Our aim was to identify, among 12 films with (11-20) faces that contain arsenic, a crystal with an ionisation energy of 5.085 eV to within 0.050 eV. Each candidate's ionisation energy was calculated in turn with PBE in VASP. The table below lists the mean nearest-neighbour distance of the candidates, taken from calculations carried out earlier.

<table>
<tr><th>candidate</th><th>crystal structure</th><th>film</th><th>mean nearest-neighbour distance (Å)</th></tr>
<tr><td>AlInBAs3(11-20)</td><td>P3m1</td><td>7.9 Å</td><td>2.3056</td></tr>
<tr><td>AlGa2AsP2(11-20)</td><td>P3m1</td><td>4.0 Å</td><td>2.3316</td></tr>
<tr><td>Al2GaSbAs2(11-20)</td><td>P3m1</td><td>6.3 Å</td><td>2.5129</td></tr>
<tr><td>Al4SbAs2P(11-20)</td><td>R3m</td><td>4.1 Å</td><td>2.4063</td></tr>
<tr><td>LuYBiAs(11-20)</td><td>R3m</td><td>4.2 Å</td><td>2.7905</td></tr>
<tr><td>AlAs(11-20)</td><td>wurtzite</td><td>16.2 Å</td><td>2.4609</td></tr>
<tr><td>Ga3AsP2(11-20)</td><td>P3m1</td><td>5.9 Å</td><td>2.3824</td></tr>
<tr><td>Al3GaSb3As(11-20)</td><td>R3m</td><td>8.6 Å</td><td>2.6004</td></tr>
<tr><td>Al3GaAs3P(11-20)</td><td>R3m</td><td>10.0 Å</td><td>2.4234</td></tr>
<tr><td>K2Sn2SbAs(11-20)</td><td>P3m1</td><td>6.5 Å</td><td>2.9456</td></tr>
<tr><td>GaIn4Sb3As2(11-20)</td><td>R3m</td><td>9.0 Å</td><td>2.6972</td></tr>
<tr><td>In2SbAs(11-20)</td><td>P3m1</td><td>6.8 Å</td><td>2.7150</td></tr>
</table>

Among films with (11-20) faces that contain arsenic, a larger mean nearest-neighbour distance has generally gone together with a lower ionisation energy in earlier results, so the search was steered accordingly.

Our starting point was In2SbAs(11-20), for which the calculation gave 4.978 eV. As that fell short of the target, GaIn4Sb3As2(11-20) followed, a crystal with a smaller mean nearest-neighbour distance (2.6972 Å), and it gave 4.696 eV. With GaIn4Sb3As2(11-20), the result moved away from the target instead of toward it, a reminder that the mean nearest-neighbour distance does not decide everything. The search continued. Since the value lay below the target, the next candidate was Al3GaSb3As(11-20), which has a smaller mean nearest-neighbour distance of 2.6004 Å, and its calculation returned 4.871 eV. A straight line through the last two results puts the target at a mean nearest-neighbour distance of about 2.4820 Å. Of the remaining candidates, AlAs(11-20) comes nearest with 2.4609 Å, and it gave 5.309 eV. From a linear estimate based on the last two results we expected the target near a mean nearest-neighbour distance of 2.5322 Å, so we took Al2GaSbAs2(11-20), the closest remaining candidate at 2.5129 Å, and obtained 5.086 eV. The search therefore stopped with this crystal as the one being looked for.